The goal is to find the pressure that gives K2S (antifluorite) a mean nearest-neighbour distance of 3.0008 Å, within 0.0100 Å. Calculations with PET-MAD-S 1.6 in UPET are used for this. The calculations can only be done at 0, 1.5, 3 and 6 GPa.

I started at 0 GPa. This gives 3.1985 Å.
So far the result is too high. Since pressure usually brings the atoms closer together, the next setting should be 1.5 GPa. The run with 1.5 GPa gives 3.1310 Å.
The last two runs define a straight line. This line reaches the target at roughly 4.4 GPa. The run at the nearest setting, 3 GPa, gives 3.0785 Å.
A straight line through the last two runs reaches the target at about 5.2 GPa. The nearest available setting is 6 GPa. It gives 2.9992 Å.
This is within the tolerance. The search is complete.